Which of 14 crystals of two elements has an electron–phonon coupling constant of 0.336, within 0.020? We compute the electron–phonon coupling constant one candidate at a time with PBEsol in the unnamed code. Each candidate's Drude plasma energy, from earlier calculations:

| candidate | structure | Drude plasma energy (eV) |
|---|---|---|
| YPt3 | Cu3Au type | 4.98 |
| InAu3 | I4/mmm | 7.58 |
| ZnIn2 | fluorite | 8.63 |
| Ta3W | Fm-3m | 8.56 |
| ScAl2 | cubic Laves | 3.98 |
| LaAl4 | I4/mmm | 5.13 |
| PtRu2 | P-62m | 5.68 |
| LaAl2 | cubic Laves | 3.73 |
| ZrCu | P4/nmm | 5.02 |
| CuW3 | Cu3Au type | 6.57 |
| ScP | rock salt | 3.24 |
| Rh2W | Cmcm | 4.70 |
| TaN | P-62m | 3.27 |
| TiMo3 | P2/m | 6.60 |

Earlier results for crystals of two elements show that those with a higher Drude plasma energy mostly have a larger electron–phonon coupling constant, which guides the choice.

The first candidate is ScP, with an electron–phonon coupling constant of 0.120. Too low. Next is PtRu2, with the higher Drude plasma energy of 5.68 eV, giving 0.633. A straight line through the last two results puts the target at a Drude plasma energy of about 4.27 eV. Closest among those left is ScAl2 (3.98 eV), which gives 0.267. A linear estimate from the last two results points to a Drude plasma energy near 4.30 eV, so we take Rh2W (4.70 eV), the nearest remaining, and get 0.439. The search ends without a match. The results so far and the search rule put the wanted Drude plasma energy between 3.98 eV and 4.70 eV, and no untried candidate falls in that range. The closest result was that of ScAl2, at 0.267.